We determine the biaxial strain in the (0001) plane for which the mean nearest-neighbour distance of WMoSe2S2 (P-6m2) comes to 2.4919 Å, within 0.0008 Å, by a sequence of calculations with GFN1-xTB in tblite 0.8.0. At settings other than -0.75, 0, +0.75 and +1.5 %, no runs could be done.

Starting at 0 %, one obtains 2.4868 Å. The current result is too low, and stretching a crystal usually moves its atoms apart. This fixes the side on which the next setting is chosen. At +1.5 % the calculation gives 2.4981 Å. A linear estimate from the last two results places the target near +0.68 %. The run is made at +0.75 %, the closest available setting, and yields 2.4923 Å. This result is close enough to the target of 2.4919 Å, so the search stops here, after three runs in total.